## Looking among crystals that contain manganese for a given formation energy

The question is which of 12 crystals that contain manganese has a formation energy of −0.31 eV/atom, within 0.06 eV/atom. We calculate the formation energy one candidate at a time, with PBEsol in VASP.

The following table shows the mean atomic mass, which is known for every candidate.

| candidate | structure | mean atomic mass (u) |
|---|---|---|
| Mn5HgTe4Se2 | P3m1 | 95 |
| MnHgS2 | R3m | 80 |
| MnFeNi5Pd | Pmm2 | 64 |
| MnZn3Te3Se | Amm2 | 89 |
| HfMn6Sn6 | P6/mmm | 94 |
| MnZnO2 | Cm | 38 |
| MnNi2Si | Heusler | 50 |
| La4MnFe3Si4 | P-4m2 | 74 |
| Cs2LiMnF6 | Fm-3m | 44 |
| MnInO3 | Cm | 44 |
| Mn2GaPt | Pmmm | 94 |
| MnSi | CsCl type | 42 |

Earlier results for crystals that contain manganese show that those with a higher mean atomic mass mostly have a higher formation energy, and this guides the choice.

For La4MnFe3Si4, the first candidate, the formation energy is −0.60 eV/atom.

Too low. The next candidate, MnHgS2, has a higher mean atomic mass of 80 u and gives −0.28 eV/atom.

With this crystal the target of −0.31 eV/atom is met, and the search ends after two runs.